NbN (NiAs type): adjusting biaxial strain in the (11-20) plane to reach a chosen mean nearest-neighbour distance

This search fixes the biaxial strain in the (11-20) plane for which NbN (NiAs type) reaches a mean nearest-neighbour distance of 2.207 Å, give or take 0.001 Å. Calculations: SCAN, VASP. We can run the calculations only at -0.5, 0, +0.5 and +1 %.

Starting point -0.5 %. Result: 2.198 Å. The current value is too low. Because stretching a crystal usually moves its atoms apart, the search continues with +0.5 % and gets 2.211 Å.

Drawing a straight line through the last two points puts the target near +0.19 %. At 0 %, the nearest option, we obtain 2.207 Å. We stop at 0 %, where the value of 2.207 Å meets the target. The search uses three runs.